Crystals of space group C2: selection by effective hole mass

The aim is to find, among 15 crystals of space group C2, one with an effective hole mass of 0.45 mₑ to within 0.10 mₑ. Candidates are calculated one after another using PBE in VASP 6.6.1.

Each candidate's minimum direct gap, from earlier calculations, appears in the table below.

| candidate | minimum direct gap (eV) |
|---|---|
| Si3GeO8 | 4.65 |
| MgHfSi2O7 | 4.84 |
| GaHgTeSe | 1.11 |
| Al2AsP | 1.50 |
| YSc2Al2InN6 | 1.99 |
| HfSi2O6 | 5.28 |
| ScInN2 | 1.74 |
| Mg2SiSnP4 | 1.62 |
| Mg2C2S3O3 | 2.57 |
| Na2AlInSi4O12 | 4.34 |
| LiTaNbAgO6 | 2.65 |
| MgZn2O3 | 1.46 |
| Ga3In2P5 | 1.03 |
| YSc4GaN6 | 1.33 |
| Al7As4P3 | 1.70 |

Earlier results for crystals of space group C2 show that those with a larger minimum direct gap mostly have a larger effective hole mass, and this guides the choice.

First in line is Mg2SiSnP4. Its calculated effective hole mass is 0.34 mₑ. A larger minimum direct gap is needed after this low result, and Al7As4P3, at 1.70 eV, is calculated next, giving 0.28 mₑ. With Al7As4P3, the value moves away from the target despite the rule of thumb, so the minimum direct gap cannot be all that counts. The search proceeds. Since the result falls short of the target, the next candidate is YSc2Al2InN6, with a larger minimum direct gap of 1.99 eV. Its result is 0.44 mₑ. With this value inside the tolerance, the search is complete after three runs.